We search for the strain along [100] under uniaxial stress that brings the mean nearest-neighbour distance of Al2GaN3 (I4/mmm) to 2.0106 Å within 0.0009 Å, using PBEsol in Quantum ESPRESSO 7.5. Runs are available at 0, +1, +2 and +3 % and at no other setting.

The first run, at 0 %, gives 2.0280 Å. With the first run at an end setting already too high, the search continues in the one direction left open. It tries +2 % and obtains 2.0193 Å.

The last step goes the right way but not far enough, so we continue to +3 %. It gives 2.0109 Å. The result lies within the tolerance, which ends the search after three runs.